# Screening crystals that contain silicon for a target refractive index

Using r2SCAN+D4 in the unnamed plane-wave code, the refractive index is calculated for candidates from 10 crystals that contain silicon in turn until one lies within 0.05 of 1.59. The band gap of each candidate is known from earlier calculations and is listed below.

```json
[
  {"candidate": "SiC (wurtzite)", "band gap (eV)": 2.643},
  {"candidate": "AlAgSiTe4 (I-4)", "band gap (eV)": 1.439},
  {"candidate": "AlAgSiS4 (I-4)", "band gap (eV)": 3.354},
  {"candidate": "SrSiO3 (cubic perovskite)", "band gap (eV)": 3.871},
  {"candidate": "SiS2 (C222_1)", "band gap (eV)": 3.031},
  {"candidate": "SiS2 (Ibam)", "band gap (eV)": 3.167},
  {"candidate": "Ca2SiO4 (I4/mmm)", "band gap (eV)": 4.916},
  {"candidate": "Ga2SiS (I-42d)", "band gap (eV)": 1.699},
  {"candidate": "SiC2N4 (Pn-3m)", "band gap (eV)": 4.827},
  {"candidate": "MgSiO3 (Cmcm)", "band gap (eV)": 6.123}
]
```

The candidates are crystals that contain silicon. For such crystals that contain silicon, earlier results link a larger band gap with a lower refractive index in most cases. The choice relies on this link. Starting with SiS2 (Ibam), the result is 1.97. The result is too high, so the next candidate has a larger band gap: SiC2N4, at 4.827 eV. It gives 1.57. This is within the tolerance. The search ends after two runs with this crystal.